Objective: the biaxial strain in the (001) plane at which NiF2 (rutile) has a density of 4.66 g/cm³, to within 0.01 g/cm³. Method: PBE+U as implemented in VASP. Calculations are available only at the following settings: -2.4, -1.2, 0, +1.2 and +2.4 %.

The first setting, +2.4 %, yields 4.59 g/cm³.

The result so far is too low. Given that stretching a crystal usually lowers its density, 0 % is chosen next and yields 4.73 g/cm³.

The linear estimate is +1.2 %. The nearest setting, +1.2 %, is calculated next and gives 4.66 g/cm³.

As this is within tolerance of the target value, no further runs are needed.